The aim is to find, among 9 crystals that contain titanium, one with a formation energy of -1.4599 eV/atom within 0.0700 eV/atom. Candidates are calculated one at a time with PET-MAD-S 1.6 in UPET 0.3.1. Values of volume per atom from prior calculations are available for all candidates:

| candidate | structure | volume per atom (Å³) |
|---|---|---|
| ZrTi4N5 | Immm | 10.1 |
| Ti3SiGe2 | P6_3/mmc | 17.1 |
| Ti3Al4Mo3 | Amm2 | 15.8 |
| TiAl | R-3m | 16.4 |
| Ti3SiB2 | P6_3/mmc | 13.1 |
| TiNb5N6 | R32 | 10.5 |
| ZrTi3N4 | C2/m | 10.2 |
| TiW3Ge8 | Pm | 15.8 |
| TiTaSi4 | Amm2 | 14.3 |

For crystals that contain titanium, previous results indicate that the formation energy is mostly higher where the volume per atom is larger. Candidates are chosen accordingly.

The search begins with TiAl. Its formation energy is calculated as -0.2295 eV/atom. The value lies above the target. The next candidate has a smaller volume per atom: Ti3SiB2, at 13.1 Å³, which gives -0.4635 eV/atom. Since the result is too high, ZrTi4N5 is chosen next for its smaller volume per atom of 10.1 Å³. The result is -1.9481 eV/atom. A linear estimate places the target at a volume per atom of about 11.1 Å³. Among the remaining candidates, TiNb5N6 is nearest with 10.5 Å³, and its result is -1.4457 eV/atom. This crystal fulfils the requirement. No further candidates are examined.